Matching the volume per atom of ZrHfGa2P4F2 (Imm2) to a target by changing the pressure

At which pressure does the volume per atom of ZrHfGa2P4F2 (Imm2) reach 17.303 Å³, within 0.070 Å³? We answer this with PET-OMAD-S+D3(BJ) calculations in UPET. Only the settings 0, 2, 4, 6 and 8 GPa can be used.

The first run, at 0 GPa, gives 18.270 Å³.

The last result is too high, and pressure lowers the volume per atom. The next setting is 2 GPa. It yields 17.858 Å³.

A linear estimate from the last two runs puts the target near 4.7 GPa. We run at 4 GPa, the closest setting, and get 17.480 Å³.

We go further in the same direction, to 6 GPa. The result is 17.139 Å³.

The search ends without a match. The target of 17.303 Å³ sits between the results for 4 GPa and 6 GPa. These settings are adjacent, and neither result is close enough. The best is 6 GPa, giving 17.139 Å³. Interpolating linearly gives an estimate of about 5.0 GPa.